**Selecting from crystals that contain arsenic by density**

The workflow calculates the density of 15 crystals that contain arsenic, one at a time. It stops when a result lies within 0.100 g/cm³ of 4.575 g/cm³. The calculations use r2SCAN in VASP. For all candidates, the mean atomic mass is known in advance. It is listed in the following table.

| candidate | structure | mean atomic mass (u) |
|---|---|---|
| PdAsSe | P2_13 | 87 |
| MgHgGePbAs4 | I-4 | 101 |
| Ag6AsPO8 | P23 | 55 |
| Al4SbAs2P | Cmmm | 51 |
| CsAsO2 | Pbcm | 60 |
| Zn3Sn3As4 | P-42m | 85 |
| Al2In4As5P | P3m1 | 77 |
| GaIn3AsN3 | Pm | 66 |
| In4BSb4As | R-3m | 103 |
| AlIn4AsP4 | Cm | 69 |
| BaZn2AsP | P4mm | 75 |
| CdSnAsP | I2_12_12_1 | 84 |
| AlGaIn2SbAs3 | Pmm2 | 84 |
| Al3Ga3Sb4As2 | Pmm2 | 77 |
| Ga3In2SbAs4 | Cm | 86 |

The choice of candidates is guided by earlier results for crystals that contain arsenic. In these, the density is mostly higher when the mean atomic mass is higher.

1. GaIn3AsN3 is calculated first. It gives 6.419 g/cm³.
2. This result is too high. The next candidate therefore has a lower mean atomic mass. It is Al4SbAs2P, with a mean atomic mass of 51 u. Its result is 4.508 g/cm³.

Its result matches the target of 4.575 g/cm³ within the tolerance. This crystal is the one sought.